Among 11 crystals that contain lithium, one is wanted with a density of 3.98 g/cm³, give or take 0.20 g/cm³. The density comes from SevenNet-0+D3(BJ) calculations in SevenNet 0.13.0, run for one candidate at a time. The table below gives the known mean atomic mass for each candidate.

| candidate | structure | mean atomic mass (u) |
|---|---|---|
| LiLa4GaO8 | C2/m | 54.3 |
| LiLuO2 | I4_1/amd | 53.5 |
| Li2Nb4O11 | C2/m | 33.0 |
| LiF | rock salt | 13.0 |
| LiNbS3 | R3c | 39.2 |
| LiNbSb2O6 | P4mm | 43.9 |
| Li2GePbTe4 | I-4 | 100.5 |
| CsLiH2O2 | Pm | 29.0 |
| LiBiO3 | R-3 | 52.8 |
| Li2SnO3 | Cmc2_1 | 30.1 |
| Li2ZrWO6 | R3 | 38.5 |

As a guide, earlier results show that crystals that contain lithium with a higher mean atomic mass mostly have a higher density. A first calculation for Li2ZrWO6 yields a density of 5.83 g/cm³. Too high. Moving to a lower mean atomic mass, the next choice is LiF (13.0 u), which yields 2.68 g/cm³. From a straight line through the last two points, the target corresponds to a mean atomic mass of roughly 23.5 u. Among the remaining crystals, CsLiH2O2 with 29.0 u comes closest. It gives 3.09 g/cm³. That is too low, so the next candidate has a higher mean atomic mass: Li2Nb4O11, with 33.0 u. It gives 4.08 g/cm³. This crystal is within the tolerance, and the search is complete.